Target: a density of 6.44 g/cm³ for In5AgTe8 (C2), within 0.03 g/cm³. Setting varied: pressure. Method: PBEsol in VASP. For this question, the choice is limited to 0, 1, 2 and 3 GPa, since those are the only settings at which runs are possible.

Run 1 is at 0 GPa and yields 5.91 g/cm³. The current value is too low, and pressure raises the density. This points to 1 GPa as the next setting. The run gives 6.11 g/cm³. A straight line through the last two runs reaches the target at about 2.6 GPa. The nearest available setting is 3 GPa, which gives 6.44 g/cm³. That result is close enough to the target, and the search ends.